A search among crystals that contain silicon for a given density

The task is to find, among 11 crystals that contain silicon, one with a density of 13.879 g/cm³ ± 0.400 g/cm³. Candidates are calculated one by one with PET-OMat-S in UPET. The mean atomic mass of each candidate is already known:

```
candidate          mean atomic mass (u)
Ba2EuSi6 (P-3m1)                   66.1
Si4Pb (R3m)                        63.9
CaSi2 (P4_332)                     32.1
SiGe (R-3m)                        50.4
Ni3PdSiGe (Pmma)                   63.9
SiGeSn2 (Cm)                       84.5
Ni2RuSi6 (Immm)                    43.0
SrEuSi2Ge2 (Imm2)                  73.5
Pt2SiGe (Cm)                      122.7
HfOsSi (P-62m)                    132.3
Si7C (Cm)                          26.1
```

The candidates are crystals that contain silicon. In earlier results for such crystals, a higher mean atomic mass mostly went with a higher density. This rule guides the search.

The search starts with Ni2RuSi6. The result is 5.132 g/cm³. Since this falls short of the target, the search moves to a higher mean atomic mass. Pt2SiGe has 122.7 u and gives 12.667 g/cm³. The value is too low. So the next pick is HfOsSi, whose mean atomic mass is higher, at 132.3 u. It gives 13.901 g/cm³. This crystal is the one sought. No further candidates need checking.